A crystal with a formation energy of −0.1877 eV/atom, within a tolerance of 0.0400 eV/atom, is sought among 8 crystals of space group P-6m2. Calculations are performed one crystal at a time, with HSE06 in the unnamed code. The candidates and their previously known mean atomic masses are as follows.

```
candidate  mean atomic mass (u)
WMoN2                        77
InAu2Sn                     157
NbMoN2                       54
Ti3TaCN3                     47
TaMoN2                       76
Al2AsP                       40
Na3LiC2O6                    16
VMoN2                        44
```

The choice of candidates is guided by earlier results for crystals of space group P-6m2, in which a higher mean atomic mass mostly goes with a higher formation energy.

A first calculation for Na3LiC2O6 gave a formation energy of −1.7510 eV/atom. To bring the value up, the next pick had a higher mean atomic mass. It was WMoN2, whose mean atomic mass was 77 u, and the result was −0.1541 eV/atom. The target of −0.1877 eV/atom is thereby met within the tolerance, and this crystal is identified as the one sought.